The mean nearest-neighbour distance of crystals that contain titanium: a search for a target value

There are 10 crystals that contain titanium to choose from. The aim is a mean nearest-neighbour distance of 2.052 Å, within 0.010 Å. Candidates are calculated one after the other with vdW-DF2 in SIESTA.

The mean atomic mass requires no new calculation. The table shows it for every candidate.

| candidate | structure | mean atomic mass (u) |
|---|---|---|
| TiPbBr6 | R3 | 91.8 |
| Ti4ZnGaC2 | P-6m2 | 43.8 |
| Ti2CN | R-3m | 30.4 |
| Ti8O13 | R-3 | 28.1 |
| TiTaC2 | R-3m | 63.2 |
| Ba3Ti2SnO9 | Pmm2 | 51.4 |
| HfTi2GeO8 | Cm | 39.6 |
| Ti3VB4 | Pm | 29.7 |
| HfTi2CN2 | P3m1 | 52.4 |
| TiIrRu2O8 | P2/m | 47.5 |

Among crystals that contain titanium, a higher mean atomic mass mostly goes with a larger mean nearest-neighbour distance. We use this to guide the search.

1. First, TiTaC2 is calculated. Its mean nearest-neighbour distance is 2.238 Å.
2. The value is too high. A lower mean atomic mass is called for, so TiIrRu2O8 comes next (47.5 u). The result is 2.009 Å.
3. A straight line through the two latest results suggests a mean atomic mass of about 50.4 u. Since Ba3Ti2SnO9 lies nearest, at 51.4 u, it is calculated next. The value is 2.165 Å.

This search closes without a result after three runs. Its guiding rule and the values found so far point to a mean atomic mass above 47.5 u and below 51.4 u. No candidate left untried lies in that window. The best approach was 2.009 Å, for TiIrRu2O8.